Using PBEsol in CP2K 2026.2, candidates from 11 crystals of three elements are calculated one after another to find a formation energy of -2.3553 eV/atom, within 0.1000 eV/atom. Each candidate's mean atomic mass, known beforehand, appears in the table below.

```
candidate	structure	mean atomic mass (u)
HfMoO5	Pm	50.6
CuPtMo2	Pmm2	112.6
AlNiCu2	P4/mmm	53.2
Nb2GeO6	R3	39.4
Sn3Te2Se	P-3m1	115.1
ScNbSn4	I422	102.1
ScInPd2	Heusler	93.2
TiSnSe4	Imma	80.4
VAgO3	Fd-3m	41.4
ZrSiO4	F222	30.6
Au2GeS3	Imm2	93.8
```

Guiding the choice is a trend seen in earlier results for crystals of three elements, where a higher mean atomic mass mostly goes with a higher formation energy. Starting with Au2GeS3, the calculation gives -0.0682 eV/atom. Since the result is above the target, the next candidate has a lower mean atomic mass. The choice is ZrSiO4 (30.6 u), which gives -2.9148 eV/atom. From a linear estimate through the last two results, the target lies near a mean atomic mass of 43.0 u. The closest remaining candidate is VAgO3, at 41.4 u, which gives -1.5456 eV/atom. Linear estimation from the last two results suggests a mean atomic mass of about 35.0 u. With 39.4 u, Nb2GeO6 is the nearest candidate left. It yields -2.3276 eV/atom. With this result, the crystal sought has been found.